This entry records a search for the pressure at which Ge2TeSe (R-3m) attains a mean nearest-neighbour distance of 2.8303 Å to within 0.0020 Å, using PET-OMAD-S in UPET. Calculations for this entry are available only at 0, 0.5, 1 and 1.5 GPa.

The search begins at 0 GPa, where the result is 2.8350 Å. The value so far is too high, and since pressure usually brings the atoms closer together, the next setting to try is 1 GPa, which gives 2.8178 Å.

Taking a straight line through the previous two runs, the target falls at about 0.27 GPa, and the closest setting that can be used, 0.5 GPa, produces 2.8262 Å. Although 0 GPa and 0.5 GPa are adjacent settings whose results enclose the target of 2.8303 Å, neither falls within the tolerance, so the search finds no match. Of the two, 0.5 GPa comes closest at 2.8262 Å. A linear interpolation between them suggests the target would be reached near 0.27 GPa.